This search asks which biaxial strain in the (0001) plane gives AlGa2InO6 (R3) a minimum direct gap of 4.407 eV, to within 0.020 eV. Each step is an HSE06@PBE calculation in GPAW 26.7.0. Before these calculations, PBE relaxes the crystal structures. Only the settings -3, -2, -1 and 0 % are available for calculation.

The first run, at 0 %, gives 4.097 eV. The search starts at an extreme setting, and the value there is too low. That leaves only one direction to go. Setting −1 % comes next and yields 4.223 eV. A straight line through the last two runs reaches the target at about −2.5 %. The nearest available setting is −2 %, and it gives 4.330 eV. A linear estimate from the last two results points to about −2.7 %. We run the closest setting, −3 %, and get 4.420 eV. This result lies close enough to the target of 4.407 eV, and the search ends after four runs.